Among 13 crystals of space group R-3m, the goal is a density of 9.0 g/cm³, within 0.4 g/cm³. Candidates are calculated individually with EAM using LAMMPS 22 Jul 2025. Each candidate's mean atomic mass is known beforehand and shown below.

```
candidate  mean atomic mass (u)
TiTaW2Mo4                   123
W3Mo2                       149
Zr2FeAu3                    138
Cu4Pt                        90
MgTi                         36
Zr2FeCu3                     71
PdPt                        151
FeNi6Pt                      75
Al5Ni2                       36
Ag3Au2                      144
FeCo2Ni4                     58
Fe3Pd                        68
Al5Ag2                       50
```

In crystals of space group R-3m, the mean atomic mass and density have tended to move together in earlier results: a higher mean atomic mass mostly means a higher density. That guides the search. The first candidate is Al5Ni2, with a density of 4.3 g/cm³. The value is below the target. A crystal with a higher mean atomic mass is needed, so I took Cu4Pt (mean atomic mass of 90 u), and it gives 12.2 g/cm³. From a straight line through the two most recent results, the target should sit at a mean atomic mass of about 68 u. The best match left is Fe3Pd at 68 u, giving 9.0 g/cm³. So Fe3Pd is the answer, with 9.0 g/cm³. In total this needed three runs.